## Finding the pressure at which SnTe (rock salt) reaches a given volume per atom

At which pressure does the volume per atom of SnTe (rock salt) reach 23.56 Å³, within 0.50 Å³? Calculations with PBE in the unnamed code answer this. No setting other than -2, -1, 0, 0.9, 15, 22.5 and 30 GPa can be run.

At -2 GPa, the starting value is 34.81 Å³.

The current value is too high. Pressure lowers the volume per atom, so -1 GPa is the next choice, and it gives 33.79 Å³.

A straight line through the last two runs reaches the target near 9.03 GPa. The nearest available setting, 15 GPa, gives 26.28 Å³.

From a straight line through the last two runs, the estimate is 20.79 GPa. The run at 22.5 GPa, nearest to it, gives 24.56 Å³.

A linear estimate from the last two runs puts the target at about 26.86 GPa, so we run the closest setting, 30 GPa, and get 23.26 Å³.

That matches 23.56 Å³ within tolerance, so the search stops here, after five runs.